Crystals that contain tin: locating a crystal with a chosen maximum zone-centre phonon frequency without LO shift

We search 13 crystals that contain tin for a maximum zone-centre phonon frequency without LO shift of 662.9 cm⁻¹. The tolerance is 10.0 cm⁻¹. Candidates are calculated one after the other with rigid-ion Morse in LAMMPS. For each candidate, the known mean atomic mass is given below.

```
candidate                  mean atomic mass (u)
SiGeSnO6 (P2)                              35.0
BaSrTiSnO6 (Pmmm)                          48.8
Mg4SiSnO8 (F-43m)                          26.6
Sr2SnO4 (I4/mmm)                           51.1
Ti2Sn3O10 (Cmmm)                           40.8
ZrTiSn2O8 (I-4)                            42.0
MnZnSn2O6 (R3)                             45.4
BaSnO3 (cubic perovskite)                  60.8
Si3SnO8 (R3m)                              27.6
BaZrSn2O7 (Imma)                           52.5
ZnSnO3 (R32)                               46.4
Zr2SiSnO8 (I-4m2)                          38.1
Mg2SiSnO6 (R3)                             29.1
```

Among crystals that contain tin, those with a higher mean atomic mass mostly have a lower maximum zone-centre phonon frequency without LO shift, according to earlier results. The search uses this trend.

1. We start with Si3SnO8. It gives 1134.1 cm⁻¹.
2. Too high, so a crystal with a higher mean atomic mass is tried: BaSnO3, at 60.8 u, which gives 666.0 cm⁻¹.

This crystal is the one sought, and the search stops.